Among 12 crystals of space group P3m1, the aim is to find one whose elastic constant C11 equals 73 GPa to within 10 GPa. Candidates are calculated one after another with PET-OMat-S in UPET.

The following table reports the mean nearest-neighbour distance of each candidate from earlier calculations.

| candidate | mean nearest-neighbour distance (Å) |
|---|---|
| CdCuO2 | 2.05 |
| Ga6PN5 | 2.00 |
| TiTaC | 2.16 |
| InAu2SnSb | 2.85 |
| CaZn3SeS3 | 2.41 |
| In5Ni2Ag2Bi | 2.80 |
| Zn2CdHgS4 | 2.43 |
| CoNi2Mo2Si4 | 2.35 |
| Al4Ni3Cu2Ru | 2.41 |
| Nb4V2C3N3 | 2.16 |
| ZrAl2W3C2 | 2.31 |
| In6PN5 | 2.22 |

Within crystals of space group P3m1, earlier results link a larger mean nearest-neighbour distance to a smaller value of elastic constant C11 in most cases. The candidates are chosen accordingly. Starting with Ga6PN5, the elastic constant C11 is found to be 241 GPa. Too high a value calls for a larger mean nearest-neighbour distance, so CoNi2Mo2Si4 (2.35 Å) follows. It gives 222 GPa. To bring the value down, the next candidate is In5Ni2Ag2Bi, with a larger mean nearest-neighbour distance of 2.80 Å. Its result is 88 GPa. The last two results, joined by a straight line, point to a mean nearest-neighbour distance of about 2.85 Å. InAu2SnSb, with 2.85 Å, is the closest remaining candidate and gives 67 GPa. The crystal therefore meets the requirement, and no further candidate is examined.